## Search for a target ionisation energy among films that contain silicon

The search looks among 11 films that contain silicon for one with an ionisation energy of 6.055 eV, within 0.200 eV. Candidates are calculated one by one with HSE06@PBE in GPAW. All calculations use crystal structures relaxed previously with r2SCAN.

The following values of band gap come from earlier calculations on the candidates.

```
candidate       crystal structure              film  band gap (eV)
K2SiF6(110)                 Fm-3m             5.7 Å          8.901
NaLiSiH6(110)               F-43m            10.0 Å          2.876
SiGe4(100)                   C2/m   5.7 Å, H-capped          2.470
Si3Ge(100)                 Pmn2_1   3.9 Å, H-capped          3.672
GeSiC2(100)                 P-4m2   7.9 Å, H-capped          3.045
ZrSiGe2O8(010)               Cmmm             9.6 Å          3.837
SiC(10-10)               wurtzite   5.3 Å, H-capped          4.476
SiGeO4(001)                    C2             6.3 Å          4.958
ZrSiO4(110)              I4_1/amd             7.0 Å          6.192
Si2N2O(110)                Cmc2_1             4.7 Å          4.872
Si3Sn(010)                   Fmm2  19.3 Å, H-capped          0.915
```

The choice among films that contain silicon is guided by earlier results. Within films that contain silicon, a larger band gap mostly comes with a higher ionisation energy.

1. The search starts with ZrSiGe2O8(010), which gives 8.217 eV.
2. With the value too high, the next candidate is SiGe4(100), with a smaller band gap (2.470 eV). It yields 5.390 eV.
3. A linear estimate from the last two results gives a band gap of about 2.792 eV. Of the remaining candidates, NaLiSiH6(110) (2.876 eV) is closest. It yields 5.483 eV.
4. With the value too low, the next candidate is Si3Ge(100), with a larger band gap (3.672 eV). It yields 6.002 eV.

The search ends with Si3Ge(100): its value of 6.002 eV meets the target after four runs.